Our aim was to find a candidate among 12 crystals that contain carbon with a bulk modulus within 9 GPa of 82 GPa. The calculations were done one crystal at a time in UPET with PET-OMat-S. We start from the volumes per atom of the candidates, which were calculated before:

\begin{tabular}{lr}
\hline
candidate & volume per atom (Å³) \\
\hline
TiNb3C2N2 (P-6m2) & 10.843 \\
HfTa2Mo3C6 (Pm) & 11.034 \\
Ge2Sn3C (Imm2) & 24.606 \\
Ti3TaC4 (P-43m) & 13.513 \\
TaNbCN (Pmm2) & 11.328 \\
TaSi5C6 (P3m1) & 11.118 \\
Si5Ge5C2 (P3m1) & 18.356 \\
V2GaC (R3m) & 12.004 \\
ZrHf2CrC4 (C2/m) & 11.733 \\
Si5Sn2C (Cmm2) & 20.738 \\
Nb2W2C3 (I4/mmm) & 12.188 \\
Ti4CN3 (I4/mmm) & 9.763 \\
\hline
\end{tabular}

Earlier results for crystals that contain carbon show that those with a larger volume per atom mostly have a lower bulk modulus. We used this to guide which candidate to try. We started with Ti3TaC4, which gives 167 GPa. This is too high, so next we tried a crystal with a larger volume per atom: Si5Ge5C2, whose volume per atom is 18.356 Å³. It gives 79 GPa. Since this is within the tolerance of the target, we can stop here.